At which biaxial strain in the (0001) plane does MoS2 (P6_3/mmc) have a mean nearest-neighbour distance of 2.390 Å, to within 0.002 Å? We address this with PBE+D3(BJ) calculations in VASP. Calculations could be carried out at -1.5, 0, +1.5 and +3 % and at no other settings.

A first calculation at +3 % returns 2.421 Å.

The result so far is too high. It is known that stretching a crystal usually moves its atoms apart. The next run therefore uses 0 %. It gives 2.399 Å.

A straight line through the last two runs reaches the target at about -1.2 %. The nearest available setting is -1.5 %. It gives 2.389 Å.

This is close enough to the target value of 2.390 Å. The search therefore ends.